This entry looks for the share of Te replaced by Se at which Bi2Sb4Te9 (single layer) has an electron affinity of 4.97 eV, within 0.02 eV. The runs use r2SCAN in VASP 6.6.1. No setting other than 0, 33.3, 88.9 and 100 % is open for a run.

The search starts at 88.9 %. The result there is 4.91 eV. The result is too low. With only one point, the direction is unknown. A second run at 33.3 % gives 4.54 eV.

A straight line through the last two runs reaches the target at about 98 %. The nearest available setting is 100 %. It gives 4.96 eV. This lies close enough to the target of 4.97 eV. The search stops after three runs.